### Finding the strain along [010] under uniaxial stress that gives BaCaTi2O6 (Pmm2) a target mean nearest-neighbour distance

At which strain along [010] under uniaxial stress does BaCaTi2O6 (Pmm2) attain a mean nearest-neighbour distance of 2.0398 Å, within 0.0010 Å? PBE calculations in VASP address this. We considered exclusively the values 0, +1.5, +3 and +4.5 %.

We start at +4.5 % and obtain 2.0444 Å. Because stretching a crystal usually moves its atoms apart, a result that is too high points to +1.5 % as the next setting. This run gives 2.0313 Å. From a straight line through the two latest results, the target lies near +3.4 %. We use +3 %, the closest setting, and obtain 2.0395 Å. Agreement with the target of 2.0398 Å is within the tolerance, which concludes the search after three runs.